### In4Se3S (single layer): determination of the biaxial strain in its plane that yields a target film height

The biaxial strain in its plane at which the film height of In4Se3S (single layer) equals 5.34 Å within 0.01 Å is sought. Calculations are carried out with PBE in VASP 6.6.1. No setting other than 0, +1, +2 and +4 % can be used in a run.

At 0 %, a value of 5.43 Å is obtained in the first run.

Because the first run was placed at the end of the available range and its value was too high, the search is restricted to the settings on one side. The next run uses +2 %, and 5.34 Å is obtained. This is within the tolerance around the target of 5.34 Å, and the search is ended after two runs.